### Search for the biaxial strain in the (0001) plane that sets the volume per atom of NbP (WC type)

Using PBE in CP2K, runs at several settings of the biaxial strain in the (0001) plane are made until the volume per atom of NbP (WC type) lies within 0.03 Å³ of 16.46 Å³. The available settings are limited to -1.5, -0.75, 0, +0.75 and +1.5 %.

A first calculation at +0.75 % gives 16.32 Å³.

So far the value is too low. The next setting, +1.5 %, is chosen on the side indicated by the fact that stretching a crystal usually gives it more volume, and it gives 16.47 Å³.

This run is within the tolerance, and the search concludes after two runs.

Interpolating between the runs gives about +1.450 % for exactly 16.46 Å³.